The question is what biaxial strain in the (001) plane brings the minimum direct gap of NbVZnCdO7 (P1) to 2.961 eV, give or take 0.005 eV. It is settled by PBE calculations in the unnamed plane-wave code. No setting other than -3, -2, -1 and 0 % can be run.

The first run, at 0 %, gives 2.864 eV. Since the first run sat at the edge of the available settings and its value was too low, the remaining settings all lie on one side. Of these, −2 % is tried next and gives 2.925 eV. The last two runs, joined by a straight line, point to about −3.2 %. The run is made at −3 %, the nearest setting, and gives 2.959 eV. That is within the tolerance, so the search ends here.

For reference, the runs above in the order they were made.

| strain (%) | minimum direct gap (eV) |
|---|---|
| 0 | 2.864 |
| −2 | 2.925 |
| −3 | 2.959 |